**Which of the crystals of space group Fd-3m has the target density?**

The aim is to find, among 8 crystals of space group Fd-3m, one whose density is 9.517 g/cm³ to within 0.200 g/cm³. Each candidate is calculated in turn with r2SCAN, using VASP 6.6.1. The following table gives the known mean atomic mass of each candidate.

```json
[
  {"candidate": "Sc2Zr2O7", "mean atomic mass (u)": 35},
  {"candidate": "Y2Ru2O7", "mean atomic mass (u)": 45},
  {"candidate": "Hf3N4", "mean atomic mass (u)": 84},
  {"candidate": "Y2Zr2O7", "mean atomic mass (u)": 43},
  {"candidate": "Al2Si2O7", "mean atomic mass (u)": 20},
  {"candidate": "In2Os2O7", "mean atomic mass (u)": 66},
  {"candidate": "La2Zr2O7", "mean atomic mass (u)": 52},
  {"candidate": "Si2Sb2O7", "mean atomic mass (u)": 37}
]
```

For crystals of space group Fd-3m, earlier calculations suggest that the mean atomic mass and the density tend to rise together: a higher mean atomic mass mostly means a higher density. That guides which candidate to try. The first candidate is Hf3N4, and its density comes out as 10.720 g/cm³. The value lies above the target, and La2Zr2O7, whose mean atomic mass of 52 u is lower, is tried next. The result is 6.015 g/cm³. Below the target. In2Os2O7 has a higher mean atomic mass, 66 u, and gives 9.402 g/cm³. With that, the crystal we were after is found, after three runs.